## Search among crystals of space group P4/mmm that contain aluminium for a target density

Which of 12 crystals of space group P4/mmm that contain aluminium has a density of 4.972 g/cm³, within 0.200 g/cm³? Candidates are calculated one at a time with r2SCAN in the unnamed code.

The mean atomic mass of each candidate is already known and is listed below.

\begin{tabular}{lr}
\hline
candidate & mean atomic mass (u) \\
\hline
Ti4AlRu5 & 72 \\
AlMo3 & 79 \\
TiAl2Co & 40 \\
ZnAl & 46 \\
ZnAl7 & 32 \\
Al2CoRu & 53 \\
TiTaNbAl5 & 57 \\
AlTlNi6N2 & 61 \\
AlRh2W & 104 \\
ScAlBi2O6 & 59 \\
TaAl4W & 79 \\
Al4GaCo5 & 47 \\
\hline
\end{tabular}

The choice of candidates is guided by earlier results for crystals of space group P4/mmm that contain aluminium. In these, the density is mostly higher when the mean atomic mass is higher.

The first calculation, for ScAlBi2O6, gives 8.174 g/cm³.

The result is above the target. A lower mean atomic mass is chosen next: ZnAl7, with 32 u, which gives 3.343 g/cm³.

A straight line through the last two results puts the target at a mean atomic mass of about 41 u. Of the remaining candidates, TiAl2Co comes nearest, with 40 u. It gives 4.905 g/cm³.

This crystal is the one that was sought. Its value matches the target of 4.972 g/cm³ within the tolerance.